Locating the share of Ge replaced by Si at which TiCo6Ge6 (P6/mmm) reaches the wanted formation energy

At which share of Ge replaced by Si does the formation energy of TiCo6Ge6 (P6/mmm) come to -0.4920 eV/atom, within 0.0060 eV/atom? We answer this with PBEsol runs in VASP 6.6.1. The only settings we can calculate are 0, 33.3, 50, 83.3 and 100 %.

The run at 0 % gives -0.3799 eV/atom. The value from the first run, at an end of the range, is too high. The search therefore continues on the remaining side with 33.3 %, and the result is -0.4776 eV/atom. The value moves toward the target but does not reach it, so we go further to 50 %: -0.5094 eV/atom. Neither 33.3 % nor 50 % gives a result within the tolerance of the target value, although -0.4920 eV/atom lies between them and the two settings are neighbours. 33.3 % is closer, at -0.4776 eV/atom. Drawing a straight line between the two results, the target falls at about 41 %.